Search among crystals that contain oxygen for a prescribed density of states near the Fermi level

PBE calculations in GPAW are used to identify, among 10 crystals that contain oxygen, a crystal whose density of states near the Fermi level equals 0.478 states/eV per atom within 0.020 states/eV per atom. One candidate is calculated at a time. Values of the volume per atom from earlier calculations are given below for all candidates.

```
candidate          volume per atom (Å³)
CrFeO3 (R32)                      9.978
Ba2CaOsO6 (Fm-3m)                15.009
CaCoO2 (P4/mmm)                  11.791
LaTiSeO2 (P4/mmm)                16.589
VCrO3 (R32)                      10.145
ZnSnO2 (P-4m2)                   15.689
Cd2CoTeO6 (Fm-3m)                12.159
NbVCO (R3m)                      10.569
CaTa2PbO6 (I-42m)                13.182
TiAl3O6 (R3)                      9.366
```

Earlier results for crystals that contain oxygen show that a larger volume per atom mostly goes with a lower density of states near the Fermi level, and this trend is used to guide the choice of candidates.

A value of 0.848 states/eV per atom is obtained for CrFeO3, the first candidate.

The result lies above the target, and the next candidate is therefore Ba2CaOsO6, whose volume per atom is larger at 15.009 Å³. A value of 0.476 states/eV per atom is obtained.

With this value, the target of 0.478 states/eV per atom is reached, and this crystal was taken as the answer after two runs.